Which of 12 crystals of space group Cm has a density of 10.00 g/cm³, within 0.20 g/cm³? We calculate the density for one candidate at a time, with r2SCAN in VASP 6.6.1.

The table gives the known mean atomic mass of each candidate.

\begin{tabular}{lr}
\hline
candidate & mean atomic mass (u) \\
\hline
GeSnSb2TeSe4 & 98 \\
HfW2MoSi5 & 87 \\
B2SbAs & 55 \\
Nb3WC2 & 81 \\
Zr2SnPb3O9 & 71 \\
Ga5SbAs3P & 73 \\
Zr2Hf2CN3 & 74 \\
Hf2TiVO8 & 49 \\
LaLu5Al2O12 & 63 \\
MgCdO2 & 42 \\
NaLaZrHfO6 & 53 \\
PdWSi & 106 \\
\hline
\end{tabular}

We choose the next candidate with a rule from earlier results. For crystals of space group Cm, the density is mostly higher when the mean atomic mass is higher.

Our first choice is LaLu5Al2O12. The calculated density is 8.12 g/cm³. This is too low. So we pick a crystal with a higher mean atomic mass: Nb3WC2, with 81 u. It gives 9.88 g/cm³. We have found a match. Nb3WC2 gives 9.88 g/cm³.